Search over biaxial strain in the (0001) plane for a set minimum direct gap of SnSeS (P3m1)

Goal for SnSeS (P3m1): find the biaxial strain in the (0001) plane that gives a minimum direct gap of 1.788 eV, to within 0.002 eV. Runs are done in VASP 6.6.1 at the r2SCAN+D3(BJ) level. Runs can be done only at -0.5, 0, +0.5 and +1 %.

Run 1, at 0 %, yields 1.793 eV. The value is above the target. To learn the direction, -0.5 % is tried next and gives 1.796 eV. A straight line through the last two runs reaches the target at about +0.83 %. The nearest available setting is +1 %, which gives 1.686 eV. Results at 0 % and +1 % lie on either side of the target. Next, +0.5 %: 1.789 eV. Close enough to 1.788 eV. Stopped after four runs. An interpolated estimate for exactly 1.788 eV is about +0.505 %.